# Finding the biaxial strain in the (001) plane that gives MgZnW2O8 (P2) the volume per atom we want

I searched for the biaxial strain in the (001) plane at which the volume per atom of MgZnW2O8 (P2) is 11.50 Å³, give or take 0.03 Å³, using PBE in VASP. For the setting itself, the options are limited to -2, -1, 0, +1 and +2 %.

First I tried 0 % and got 11.37 Å³. With the current value too low, and given that stretching a crystal usually gives it more volume, the sensible next step was +2 %. It produced 11.67 Å³.

A straight line through the last two runs reaches the target at about +0.9 %. The nearest setting available is +1 %, which gave 11.52 Å³. With that, the target of 11.50 Å³ is met within the tolerance, and the search is done.